## Finding the pressure that gives Cs2CuSbF6 (P4/mmm) a chosen mean nearest-neighbour distance

The aim is to find the pressure at which the mean nearest-neighbour distance of Cs2CuSbF6 (P4/mmm) reaches 2.34 Å, within 0.01 Å. Calculations with PBE+D3(BJ) in GPAW 26.7.0 answer this. The search is restricted to 0, 2.5, 5 and 10 GPa, since runs are possible at these settings alone.

The initial setting is 0 GPa. It gives 2.36 Å.

The last result was too high. The correction follows from the fact that pressure usually brings the atoms closer together. The next run was made at 5 GPa. This gave 2.32 Å.

A linear estimate from the last two results points to about 2.5 GPa. The run at 2.5 GPa, the closest available setting, gives 2.34 Å.

This result lies within the tolerance, so the search ends here.